Minimum optical phonon frequency of AlAgO2 (P6_3/mmc) as a function of strain along [0001] under uniaxial stress

The strain along [0001] under uniaxial stress at which the minimum optical phonon frequency of AlAgO2 (P6_3/mmc) reaches 56.89 cm⁻¹, within 0.50 cm⁻¹, is sought by calculations with r2SCAN in the unnamed plane-wave code. No settings other than 0, +1, +2 and +3 % can be used for runs.

The initial calculation is performed at 0 % and yields 47.58 cm⁻¹. The first run was made at one end of the available settings, and its value was too low. Only settings on one side remain, so +2 % was run next. It gave 56.55 cm⁻¹. With this, 56.89 cm⁻¹ is reached within the tolerance, and no further setting is tried.